Which of these 11 crystals that contain rubidium has an elastic constant C33 of 43 GPa, within 10 GPa? I calculated the elastic constant C33 one candidate at a time with r2SCAN in the unnamed code. Here is the formation energy for each candidate, taken from earlier calculations.

\begin{tabular}{lrr}
\hline
candidate & structure & formation energy (eV/atom) \\
\hline
RbPb2AsBr2 & P-6m2 & -1.011 \\
Rb2KTa3O9 & P3m1 & -2.862 \\
RbKSn2O3 & R-3m & -1.577 \\
ThRb2F6 & P-62m & -3.880 \\
Rb3Cr2Cl9 & P6\_3/mmc & -1.903 \\
Rb2KTa2NbO9 & P3m1 & -2.814 \\
RbGe2AsBr2 & P-6m2 & -0.614 \\
Rb5Ca2As3 & I4/mmm & -0.728 \\
Rb2TaNbO6 & P4/mmm & -2.754 \\
Rb3Mo2Cl9 & P6\_3/mmc & -1.711 \\
RbMgBi & P4/nmm & -0.619 \\
\hline
\end{tabular}

For crystals that contain rubidium, previous results show the elastic constant C33 is mostly lower where the formation energy is higher. We use this to pick the next candidate. First candidate: ThRb2F6. Its elastic constant C33 comes out at 125 GPa. The result is above the target, so the next candidate should have a higher formation energy. Rb2KTa2NbO9 has -2.814 eV/atom and comes out at 253 GPa. Against the rule of thumb, Rb2KTa2NbO9 moved away from the target. Formation energy is a guide, not the whole story. As the result is too high, a candidate with a higher formation energy is taken next. For RbPb2AsBr2 (-1.011 eV/atom), the calculation gives 58 GPa. The last two results, joined by a straight line, point to a formation energy of about -0.872 eV/atom. Among the candidates left, Rb5Ca2As3 is nearest, with -0.728 eV/atom, and gives 36 GPa. So this crystal is the one, and no further candidates need checking.